Searching over pressure for a target mean nearest-neighbour distance in LiAl (Fd-3m)

Here we search for one setting. What pressure brings the mean nearest-neighbour distance of LiAl (Fd-3m) to 2.5508 Å? We accept any result within 0.0080 Å. The runs use the unnamed code with r2SCAN. We can only run the calculation at a fixed set of settings. These are 0, 5, 10, 15 and 20 GPa.

First try: 5 GPa. This gives 2.6707 Å. Physics tells us that pressure usually brings the atoms closer together. The value is too high, so we step to 15 GPa. The result is 2.5682 Å. Right direction, too small a step. We continue to 20 GPa. There the value is 2.5299 Å. The search ends without a match. Settings 15 GPa and 20 GPa are neighbours, and the target of 2.5508 Å falls between their results. Neither result is close enough. The nearer one is 15 GPa, at 2.5682 Å. Drawing a straight line between them, we would expect the target at about 17.3 GPa.